Crystals that contain titanium: selection by formation energy

The task is to find, among 12 crystals that contain titanium, one with a formation energy of -0.51 eV/atom to within 0.08 eV/atom. Candidates are calculated one by one with PBEsol in VASP 6.6.1.

The table below lists the mean nearest-neighbour distance for each candidate, taken from earlier calculations.

| candidate | mean nearest-neighbour distance (Å) |
|---|---|
| TiOsAs (P31m) | 2.525 |
| HfTi3N4 (C2/m) | 2.098 |
| Ti2N (rutile) | 2.059 |
| Ti3NbSi2C2 (Pmm2) | 2.267 |
| TiTa2VO8 (P2/m) | 1.972 |
| TiB2 (P6/mmm) | 1.949 |
| Hf4Ti3N7 (C2/m) | 2.155 |
| Ti5Ag3 (Amm2) | 2.739 |
| ZrHfTi2Nb2N6 (P3m1) | 2.168 |
| TiCuW2 (R3m) | 2.728 |
| Hf2Ti2VN5 (C2/m) | 2.078 |
| TiMo6 (Fmmm) | 2.695 |

Earlier results for crystals that contain titanium show that those with a larger mean nearest-neighbour distance mostly have a higher formation energy. This guides the choice of candidate. Ti5Ag3 is taken first. Its formation energy is 0.00 eV/atom. The value lies above the target, so TiOsAs, whose mean nearest-neighbour distance of 2.525 Å is smaller, is calculated next, giving -0.52 eV/atom. This crystal meets the target within the tolerance and is the one sought, found after two runs.